At which biaxial strain in the (001) plane the in-plane stress of Nb (bcc) reaches 5.8 GPa, within 0.7 GPa, is determined below by a series of PBEsol calculations in the unnamed plane-wave code. The available runs are restricted to the settings -3, -1.5, +1.5 and +3 %.

The initial run is made at -3 % and gives -9.2 GPa. It is known that more stretching needs more tensile stress. With the present value too low, the appropriate next setting is -1.5 %, and it gives -4.2 GPa. From the last two runs, a linear estimate puts the target at approximately +1.5 %. The next run is therefore at +1.5 %, the nearest setting available, and gives 3.2 GPa. Drawing a straight line through the two most recent results gives about +2.6 % for the target. The run at +3 %, the nearest available setting, gives 5.4 GPa. This meets the target within the tolerance, and the search is concluded.